### Identification of a crystal with a given minimum direct gap among crystals with the rock-salt structure

Calculations with HSE06 in the unnamed plane-wave code are used to find, among 11 crystals with the rock-salt structure, one with a minimum direct gap of 4.30 eV within 0.20 eV. Each calculation treats a single candidate.

Earlier calculations provide the volume per atom for all candidates. These values are collected below.

```
candidate  volume per atom (Å³)
PbO                      17.599
SrO                      17.107
GaN                       9.321
PbS                      26.579
CaO                      13.808
YN                       14.541
BeO                       5.859
PbTe                     34.607
PbSe                     29.380
ZnS                      16.366
CdO                      13.026
```

For crystals with the rock-salt structure, previous calculations indicate that the minimum direct gap is mostly smaller where the volume per atom is larger. The candidates are selected on this basis.

For PbSe, the first candidate, the calculation gives 0.78 eV.

The value lies below the target. Choosing a smaller volume per atom, the next candidate is PbO at 17.599 Å³, giving 0.17 eV.

Contrary to expectation, the calculation for PbO moves the result away from the target. The volume per atom is therefore not decisive by itself. The search is continued. Since the value is too low, the search moves to a smaller volume per atom and takes BeO (5.859 Å³), which yields 10.82 eV.

By a linear estimate, the target corresponds to a volume per atom of about 13.046 Å³. The candidate nearest to this, CdO at 13.026 Å³, yields 2.26 eV.

A straight line through the last two results places the target at a volume per atom of about 11.318 Å³. Of the remaining candidates, GaN comes nearest (9.321 Å³), and it gives 4.22 eV.

This crystal is therefore the one sought, and the search ends.